# Search over strain along [1-100] under uniaxial stress for a wanted volume per atom in HgCdTe2 (R3m)

For HgCdTe2 (R3m), find the strain along [1-100] under uniaxial stress that gives a volume per atom of 33.65 Å³, within 0.01 Å³. Method Stillinger-Weber, program LAMMPS. Only -1.5, -1, -0.5 and 0 % are available as settings.

Run 1, at 0 %, gives 33.84 Å³. So far the value is too high. It is known that stretching a crystal usually gives it more volume, so the next run uses -0.5 % and gives 33.78 Å³. By a linear estimate the target lies at about -1.58 %. Next run at -1.5 %, the nearest setting: 33.65 Å³. -1.5 % meets the target: 33.65 Å³, against 33.65 Å³, after three runs.